## Strain along [001] under uniaxial stress as a handle on the mean nearest-neighbour distance of Pd3Pt5Si8 (Pm)

What we want is the strain along [001] under uniaxial stress at which Pd3Pt5Si8 (Pm) has a mean nearest-neighbour distance of 2.4205 Å, give or take 0.0005 Å. To find it, we run PET-OMAD-S calculations in UPET 0.3.1. Before guessing, remember that the setting can only be -2, -1, 0, +1 and +2 %, because those are the runs we are able to do.

At -2 %, the first calculation comes out at 2.4172 Å. So far the result is too low. We know that stretching a crystal usually moves its atoms apart. That points us to 0 %, which comes out at 2.4221 Å. From a linear estimate based on the last two runs, the target should be near -0.7 %, so the next run is at -1 %, the nearest available, giving 2.4195 Å. Between -1 % and 0 % the result crosses 2.4205 Å, but those are neighbouring settings and neither lands within the tolerance. We stop here. The best we have is -1 %, giving 2.4195 Å, and a linear estimate puts the crossing at about -0.6 %.